### Choosing the pressure that gives GeSn2C (Pm) a target density

Problem: at which pressure does the density of GeSn2C (Pm) reach 7.948 g/cm³, within 0.050 g/cm³? We answer this with PBEsol calculations in GPAW. Calculations are available only at the following settings: 0, 3, 6 and 12 GPa.

We begin at 6 GPa and obtain 7.514 g/cm³.

Recall that pressure raises the density. The value so far being too low, the next run takes 12 GPa, and the result is 7.976 g/cm³.

We have reached the target of 7.948 g/cm³ within the tolerance, so we stop.

An interpolated estimate for exactly 7.948 g/cm³ is about 11.64 GPa.